Which of 15 bismuth-doped crystals has a substitution energy of 2.743 eV, within 0.300 eV? To answer this, the candidates are calculated one at a time with PBE in VASP.

The table below lists the distance to the site's neighbours of each candidate. These values come from earlier calculations.

```
candidate    crystal structure                             defect  mean distance to neighbours (Å)
TaNbVN3                     R3         Bi-doped, cell of 24 atoms                           2.4057
Si4GeSn3                 P-43m         Bi-doped, cell of 32 atoms                           2.7719
SiGeO4                P2_12_12         Bi-doped, cell of 24 atoms                           2.1627
Cd6SeS5                   P3m1         Bi-doped, cell of 36 atoms                           2.8190
SiGeSn                    P3m1         Bi-doped, cell of 24 atoms                           2.8511
GeSb2Te4                  R-3m         Bi-doped, cell of 28 atoms                           3.1469
Si7Sn                    P-43m         Bi-doped, cell of 32 atoms                           2.7344
Zr2TiN3                 I4/mmm         Bi-doped, cell of 30 atoms                           2.3864
Mg2Zr3O8                P6_3mc         Bi-doped, cell of 26 atoms                           2.2497
ZrAs2                     Pnma         Bi-doped, cell of 24 atoms                           2.9963
MgF2                      Imma         Bi-doped, cell of 24 atoms                           2.4202
HfSnO4                  Pmn2_1         Bi-doped, cell of 24 atoms                           2.2236
Zr4Pt3RuSi4                 Pm         Bi-doped, cell of 24 atoms                           2.8638
CdSnS3                     R-3         Bi-doped, cell of 30 atoms                           2.7891
InSbTe3                      –  Bi-doped, sheet, cell of 20 atoms                           3.1883
```

The choice is guided by earlier results. For bismuth-doped crystals, those with a larger distance to the site's neighbours mostly show a lower substitution energy. First, Bi-doped GeSb2Te4 is calculated. The result is -0.370 eV. Since this is too low, Bi-doped CdSnS3 is chosen next. Its distance to the site's neighbours, 2.7891 Å, is smaller. It gives 0.804 eV. A linear estimate from the last two results places the target near a distance to the site's neighbours of 2.1982 Å. The closest remaining candidate is Bi-doped HfSnO4 (2.2236 Å). It gives 2.542 eV. Bi-doped HfSnO4 gives 2.542 eV, which meets the target.